The task is to identify which of 16 crystals of space group P4/mmm has a formation energy of -0.51 eV/atom, within 0.09 eV/atom. The formation energy is calculated for one candidate at a time with MACE-MPA-0 in MACE.

Values of the mean nearest-neighbour distance from earlier calculations are available for all candidates and are tabulated below.

```
candidate   mean nearest-neighbour distance (Å)
NbCrN2                                     2.15
ScInN2                                     2.30
LaNbPb2O6                                  2.27
Sc2AlGaN4                                  2.16
TaAlGe2O6                                  2.04
Ga3Ni9C                                    2.25
Sr2CaTa3O9                                 2.19
RbLaSn2O6                                  2.22
AlFeCo2                                    2.46
Al2Fe6C                                    2.16
TiAl2Co                                    2.57
Fe8Co7Ni                                   2.47
Ta3Pt5W2                                   2.79
ZnCdCu2O4                                  2.21
HfRuPb2O6                                  2.19
PbP                                        2.93
```

For crystals of space group P4/mmm, earlier results indicate that the formation energy is mostly higher where the mean nearest-neighbour distance is larger. This trend is used to select the next candidate.

The search begins with NbCrN2. Its formation energy is calculated as -0.65 eV/atom. With the result too low, a candidate with a larger mean nearest-neighbour distance is selected, namely Sr2CaTa3O9 at 2.19 Å. It yields -2.98 eV/atom. Against the expected tendency, Sr2CaTa3O9 gives a result further from the target. The mean nearest-neighbour distance evidently does not determine the outcome on its own, and the search proceeds. Since the result falls short of the target, the next candidate should have a larger mean nearest-neighbour distance. This is Ta3Pt5W2 (2.79 Å), which gives -0.47 eV/atom. This is the crystal that was sought, and the search ends.